At which uniaxial strain along x does the shortest interatomic distance of Zr (hcp) reach 3.174 Å, within 0.003 Å? This is determined here through r2SCAN calculations in the unnamed plane-wave code. Calculations are available only at the following settings: -5.23, -0.83, -0.25, 0 and +3.56 %.

At +3.56 %, the initial calculation yields 3.199 Å. At this stage the result is too high. It is known that stretching a crystal usually moves its atoms apart. The search therefore moves to -0.25 %, where the value is 3.182 Å. A linear estimate from the last two results places the target near -2.04 %. At -0.83 %, the closest setting available, the value is 3.175 Å. With this result inside the tolerance, the search stops.